## Crystals of space group Fmmm that contain cobalt screened by Young's modulus

Which of 14 crystals of space group Fmmm that contain cobalt has a Young's modulus of 216.35 GPa, within 4.00 GPa? The Young's modulus is calculated with PET-OMat-S in UPET, one candidate at a time. For each candidate, the volume per atom is already known from previous calculations. The table lists these values.

| candidate | volume per atom (Å³) |
|---|---|
| MnFe4Co6Ni5 | 11.101 |
| Co7Ir | 11.414 |
| Co7Rh | 11.385 |
| Co3NiAu2Sn2 | 14.708 |
| CoRuB | 10.124 |
| Fe2Co3Ni3 | 10.993 |
| Mn2Al3InCo2 | 13.203 |
| Fe3Co2 | 11.435 |
| Mn5Fe4Co6Ni | 10.951 |
| Hf3Co4Ni2Si6 | 13.411 |
| Mn3ZnGa2Co2N2 | 11.321 |
| CoNi3Au2Sn2 | 14.787 |
| CoNiB | 8.647 |
| Mn4Al8Co2CuAu | 13.176 |

The search relies on a trend seen in earlier results for crystals of space group Fmmm that contain cobalt. Those with a larger volume per atom mostly have a lower Young's modulus.

The first candidate is Co7Rh. Its Young's modulus comes out as 221.65 GPa. Too high. The search moves to a larger volume per atom and takes Fe3Co2 (11.435 Å³). Its result is 217.25 GPa. This crystal is the one that was looked for, and the search ends after two runs.